### Which of the films with (11-20) faces has the wanted ionisation energy

This search goes through 12 films with (11-20) faces for an ionisation energy of 6.33 eV, within 0.06 eV. LDA calculations in Quantum ESPRESSO treat one candidate at a time. The crystal structures were relaxed beforehand with PBEsol.

Earlier calculations give the band gap of each candidate:

```
candidate            crystal structure                    film  band gap (eV)
ZnS(11-20)                    wurtzite                   9.5 Å          2.493
Cd2SeS(11-20)                     P3m1                   8.4 Å          1.576
CdSnSb2(11-20)                    P3m1                   9.2 Å          0.272
GaBP2(11-20)                      P3m1                   7.0 Å          0.863
CdZnS2(11-20)                      R3m                   7.9 Å          1.852
NaSbTeSe(11-20)                    R3m                  10.6 Å          0.776
CdSe(11-20)                   wurtzite                   6.4 Å          1.624
Al4GaP5(11-20)                     R3m                   7.7 Å          1.232
HfTeO(11-20)                      P3m1                   8.8 Å          1.030
SiGe2(11-20)                      P3m1         7.9 Å, H-capped          1.147
Al2Ga4Sb3As3(11-20)                  –  8 Å, Sb at the surface          0.427
ScTlSe2(11-20)                    R-3m                   7.8 Å          1.238
```

For films with (11-20) faces, earlier results link a larger band gap to a higher ionisation energy in most cases, which helps pick the next candidate.

The search starts with Cd2SeS(11-20), which gives 6.16 eV. Too low. Next comes CdSe(11-20), with a larger band gap of 1.624 eV. Result: 6.04 eV. The result for CdSe(11-20) moved away from the target, against the rule of thumb. So the band gap is not all that counts. The search continues. Since the value is too low, CdZnS2(11-20) is tried next for its larger band gap of 1.852 eV. It gives 6.24 eV. Below the target. ZnS(11-20) has a larger band gap, 2.493 eV, and gives 6.34 eV. A match. Search finished after four runs.